## Which of the crystals of space group Pmc2_1 reaches the wanted electronic permittivity?

Among 11 crystals of space group Pmc2_1, we look for an electronic permittivity of 9.4 within 0.3, running PBEsol calculations in VASP 6.6.1 for one candidate at a time. Earlier calculations give the band gap for each candidate, as the table lists.

| candidate | band gap (eV) |
|---|---|
| Zn2SeS | 1.62 |
| ZnBeTe2 | 1.57 |
| ScInN2 | 1.71 |
| KHS | 3.04 |
| SrCaH4 | 2.83 |
| ZrTiO4 | 2.77 |
| AlCdNO | 0.77 |
| Al2AsP | 1.56 |
| LiHSe | 2.48 |
| NaHS | 3.03 |
| GaAlP2 | 1.32 |

Among crystals of space group Pmc2_1, a larger band gap mostly goes with a lower electronic permittivity, according to earlier results. The search uses this to pick candidates. The search begins with SrCaH4. Its electronic permittivity is 4.5. The result is too low, so we move to a crystal with a smaller band gap: GaAlP2, with 1.32 eV. It gives 9.4. The result for GaAlP2, 9.4, meets the target of 9.4, so we stop here.